For CdHgTeS (R3m), which biaxial strain in the (0001) plane brings the volume per atom to 32.1 Å³, give or take 0.1 Å³? We find out by running PBE in VASP 6.6.1. Keep in mind that the runs are limited to -3, -1.5, 0, +1.5 and +3 %.

At −1.5 %, the first result is 30.9 Å³. We are too low at the moment. Recall that stretching a crystal usually gives it more volume. Following that, we try 0 % next, which gives 31.5 Å³. Drawing a straight line through the last two results, we expect the target at about +1.5 %. At +1.5 %, the nearest setting we can use, the result is 32.1 Å³. That meets the target, so we stop after three runs.